### Identification of a crystal with a prescribed density of states near the Fermi level among crystals of four elements

Among 8 crystals of four elements, a crystal with a density of states near the Fermi level of 0.130 states/eV per atom within 0.010 states/eV per atom is sought. The candidates are calculated one after another with PBEsol+SOC in GPAW. The geometries used here had been obtained beforehand by relaxation with PBEsol. The table below lists the known mean atomic mass of each candidate.

```
candidate	structure	mean atomic mass (u)
Ta2Nb2Si3Ge	Pm	88.07
BaTiNi2Sb2	R3m	91.02
AlGa3As2N2	Cmm2	51.75
In3AsPN	P3m1	77.39
Ga3AsPN	P3m1	54.85
SrZrZn4Sb4	P2/m	92.74
Hf4Al2CN	P-3m1	99.24
ScTaIn2As2	F222	100.90
```

For crystals of four elements, it is known from earlier results that the density of states near the Fermi level is mostly higher where the mean atomic mass is higher. This relation served as a guide in the search. The first candidate is BaTiNi2Sb2, for which a density of states near the Fermi level of 0.429 states/eV per atom is obtained. This result is too high, so a crystal with a lower mean atomic mass is taken next: AlGa3As2N2, with a mean atomic mass of 51.75 u. It gives 0.130 states/eV per atom. The target of 0.130 states/eV per atom is reached within the tolerance, and the search was completed after two runs with this crystal.